The task is to find the biaxial strain in the (001) plane at which the mean nearest-neighbour distance of PbTe (rock salt) reaches 3.275 Å, within 0.001 Å. This is answered by calculations with PET-OMat-S in UPET. The settings for which runs can be made are limited to 0, +0.75, +1.5 and +2.25 %. Values between or beyond these cannot be calculated.

The search begins at 0 %, where the result is 3.286 Å. The first run, at the extreme setting, gave a value that was too high, which leaves only one direction open. The run at +1.5 % comes next and yields 3.275 Å. This is within the tolerance, and the search ends here.